Choosing among crystals that contain bismuth to match a set minimum direct gap

Which of 13 crystals that contain bismuth has a minimum direct gap of 1.14 eV, to within 0.10 eV? Calculations with LDA in SIESTA 5.4.2, one candidate at a time, answer this. For the structures, we used geometries relaxed with PBEsol. We already have the mean atomic mass for all the candidates. It is given in the table below.

| candidate | mean atomic mass (u) |
|---|---|
| CsRbBi2F8 (P2/m) | 65.7 |
| Mn2CuBiSe4 (Cm) | 87.3 |
| AgBi2S3Cl (P2_1/m) | 93.9 |
| Sr2NbBiO6 (I4/m) | 57.3 |
| BiSbSe3 (Cc) | 113.5 |
| K2NbBiO6 (R3) | 47.6 |
| TaBiO4 (I4_1/amd) | 75.7 |
| Ba4NaBi3O (I4/mcm) | 135.0 |
| Ba2TaBiO6 (Amm2) | 76.1 |
| BiS2 (C2/m) | 91.0 |
| ScBiO3 (R32) | 60.4 |
| Y2Ni2BiSb (R3m) | 104.3 |
| Ba2TaBiO6 (R-3) | 76.1 |

Previous results for crystals that contain bismuth point to a trend: a higher mean atomic mass mostly comes with a smaller minimum direct gap. The search follows this trend.

The search begins with CsRbBi2F8, giving 4.47 eV.

This is above the target, so we move to a crystal with a higher mean atomic mass, namely Ba4NaBi3O (135.0 u), which gives 0.65 eV.

Too low, then, so we look for a lower mean atomic mass and pick BiSbSe3 (113.5 u). The result is 0.56 eV.

For BiSbSe3, the result moves away from the target, which the rule of thumb did not lead us to expect. Other factors besides the mean atomic mass must play a part, so the search goes on. Since the value is too low, a crystal with a lower mean atomic mass comes next. That is AgBi2S3Cl, at 93.9 u, and it yields 1.18 eV.

That matches the target of 1.14 eV, and the search stops after four runs.